Calculations with rev-vdW-DF2 in VASP 6.6.1 were used to find the biaxial strain in the (0001) plane at which the maximum zone-centre phonon frequency without LO shift of BN (P-6m2) came to 1339.97 cm⁻¹, to within 7.00 cm⁻¹. Runs were available for -2.4, -1.6, -0.8 and 0 %, and only for these.

The run at -0.8 % came first and yielded 1388.98 cm⁻¹. The first value exceeded the target, and a second run at 0 % was needed to find the direction. It gave 1344.56 cm⁻¹. With this the target of 1339.97 cm⁻¹ was met within the tolerance, and the search stopped.